**Pressure needed for a given volume per atom in Ni2Ge (P6_3/mmc)**

At what pressure does the volume per atom of Ni2Ge (P6_3/mmc) come to 11.277 Å³, within a tolerance of 0.020 Å³? Calculations with r2SCAN in GPAW are used to find out. For this question the available runs cover 0, 1.5, 3, 4.5 and 6 GPa only.

The opening run is made at 6 GPa and comes out at 11.190 Å³. The value so far is too low, and since pressure lowers the volume per atom, the next setting to try is 3 GPa, which gives 11.343 Å³. By a linear estimate from the last two runs, the target should lie near 4.3 GPa. Using the closest available setting, 4.5 GPa, gives 11.265 Å³. The value is close enough to the target of 11.277 Å³, which ends the search after three runs.